Finding a target effective electron mass among crystals that contain lead

The task is to find a crystal with an effective electron mass of 0.177 mₑ, within 0.030 mₑ. There are 10 crystals that contain lead to choose from. We calculate them one by one with GLLB-SC in GPAW. Before these calculations, all structures had been relaxed with PBE.

For each candidate, earlier calculations provide the band gap. The following table collects them.

```
candidate,structure,band gap (eV)
PbCl2,rutile,5.274
CaTi2PbO6,P4mm,3.618
GePbCl4,R-3m,5.180
CdPbTe2,R3m,1.711
Cd3PbSe2S2,Pm,1.607
ZnPbSeS,P3m1,1.968
MgPb2SeS2,Imm2,1.525
Pb2SeS,Fd-3m,1.145
Si7PbC8,P3m1,0.590
KPbCO3F,P-6m2,5.979
```

The band gap helps us here. In earlier results for crystals that contain lead, crystals with a larger band gap mostly also had a larger effective electron mass. The search begins with ZnPbSeS, which gives 0.875 mₑ. The value is above the target. Next comes Pb2SeS, whose band gap is smaller at 1.145 eV. The result is 0.178 mₑ. So this is the crystal we were looking for.